Which of 13 crystals of two elements has a mean nearest-neighbour distance of 2.81 Å, within 0.03 Å? The mean nearest-neighbour distance is calculated for one candidate at a time with AM05 in SIESTA. The table lists the known mean atomic mass of every candidate.

| candidate | structure | mean atomic mass (u) |
|---|---|---|
| Lu2Zn17 | R-3m | 77 |
| NbC | rock salt | 52 |
| Au3Sn | P-6m2 | 177 |
| TaB | rock salt | 96 |
| CdPd | P4/mmm | 109 |
| SiC | wurtzite | 20 |
| Mg2Sn | antifluorite | 56 |
| CoSi | CsCl type | 44 |
| CoTe2 | CdI2 type | 105 |
| Fe2Pd | Fmmm | 73 |
| TiGe | zinc blende | 60 |
| Ta3Mo | P4/mmm | 160 |
| NiS2 | Pa-3 | 41 |

Earlier results for crystals of two elements show that those with a higher mean atomic mass mostly have a larger mean nearest-neighbour distance, which guides the choice of candidates.

1. CoSi is taken first and gives 2.38 Å.
2. Since the value is too low, CdPd follows, with its higher mean atomic mass of 109 u. The result is 2.80 Å.

It is thus the crystal sought, found after two runs.